The task is to find the share of Se replaced by Te at which GaAuGeSe4 (I-4) has a density of 5.990 g/cm³, within 0.020 g/cm³. For this, calculations are made with MACE-MPA-0 in MACE. Runs are restricted to a fixed set of settings, namely 0, 25, 50, 75 and 100 %.

The first run is made at 75 %, and a value of 6.221 g/cm³ is obtained.
The result is too high, but with only one run it is not known which way the setting should be changed. A second run is therefore made at 50 %, and 6.171 g/cm³ is obtained.
Since the last step was in the right direction but too short, the next run is made at 25 %, further along. It gives 6.069 g/cm³.
By a linear estimate through the last two points, about 6 % would be needed. The run is therefore made at 0 %, the nearest available setting, and gives 6.003 g/cm³.
The required accuracy has been reached, and the search is finished with four runs.